Which strain along [100] under uniaxial stress gives MgZn5O6 (Cm) a uniaxial stress of -2.6 GPa, to within 0.3 GPa? Runs with MACE-MPA-0+D3(BJ) in MACE settle the question. You can run the calculation only at -2.4, -1.2, +1.2 and +2.4 %.

Run one uses +1.2 % and returns 1.4 GPa. So far the result is too high. We know that more stretching needs more tensile stress. This tells us which side to search, and the next run uses -1.2 %, which gives -1.3 GPa. A straight line through the last two runs reaches the target at about -2.4 %. The nearest available setting is -2.4 %, which gives -2.6 GPa. That meets the target within the tolerance. The search ends here, after three runs.